For Si (P6_3/mmc), we look for the thickness of a hydrogen-capped film with (0001) faces that brings the minimum direct gap to 2.40 eV, within 0.03 eV. Each run uses HSE06@PBE in GPAW 26.7.0. We don't relax the structures in these runs. That step uses PBE, a different method, and happens first. Here the calculations cover 6.4, 9.5, 12.7 and 15.9 Å and no other settings.

Running first at 9.5 Å, we get 2.08 eV.

That is too low, and one run doesn't tell us which way to go, so we try 6.4 Å next, which gives 2.39 eV. We are within the tolerance now, so we can stop. In total it takes two runs.